The aim is to identify which of 9 crystals that contain tungsten has a minimum direct gap of 1.32 eV, within 0.01 eV. The minimum direct gap is calculated for one candidate at a time, using WC in GPAW. The atomic positions and cell parameters were fixed at the result of a preceding relaxation with PBE+D3(BJ). Each candidate is listed below together with its mean atomic mass, which is already known.

```
candidate  structure  mean atomic mass (u)
W4SeS7            Cm                  86.6
WTeSe            R3m                 130.1
WTeSe          P-3m1                 130.1
W2TeSe3         P3m1                 122.0
WSeS           P-3m1                  98.3
WMoSe4         P-6m2                  99.3
W4TeS7            Cm                  90.6
WMoSe2S2        P3m1                  83.6
WMoTeSe3        P3m1                 107.4
```

In earlier results for crystals that contain tungsten, those with a higher mean atomic mass have mostly shown a smaller minimum direct gap. The search makes use of this relation when selecting candidates.

The first candidate is W4TeS7, whose minimum direct gap comes out as 1.48 eV.

The target has been exceeded, which calls for a higher mean atomic mass. The next candidate is WMoTeSe3, with 107.4 u, and the result is 1.33 eV.

This crystal is therefore the one sought, and the search ends after two runs.